An ionisation energy of 3.13 eV, within 0.20 eV, is to be found among 9 films that contain aluminium. Calculations with r2SCAN in VASP are carried out for one candidate at a time. All calculations were performed on structures that had been relaxed with PBE beforehand. Values of the band gap are available from earlier calculations for all candidates and are summarised in the following table.

```
candidate,crystal structure,film,band gap (eV)
AlGaSbP(11-20),R3m,8.3 Å,1.19
AlH3(010),Pnnm,7.4 Å,3.55
AlPO4(001),P2_1,9.0 Å,4.31
Al4Bi2SbP(11-20),P3m1,10.8 Å,1.01
AlSb(110),zinc blende,19.8 Å,0.92
Li2AlGaO4(010),C2/m,7.2 Å,3.08
Sc3AlN4(11-20),R-3m,7.8 Å,0.58
Sc2AlN3(001),I4/mmm,13.1 Å,0.54
GaAlN2(010),Pmc2_1,5.5 Å,2.54
```

Among films that contain aluminium, earlier results indicate that the ionisation energy is mostly higher where the band gap is larger. The candidates are selected with this in mind. For the first candidate, Al4Bi2SbP(11-20), the calculation gives 4.78 eV. The value is too high. The next candidate is therefore Sc2AlN3(001), whose band gap is smaller, at 0.54 eV, and for which 3.21 eV is obtained. Since this value lies within the tolerance, the crystal is identified as the one that was sought, two runs having been made in all.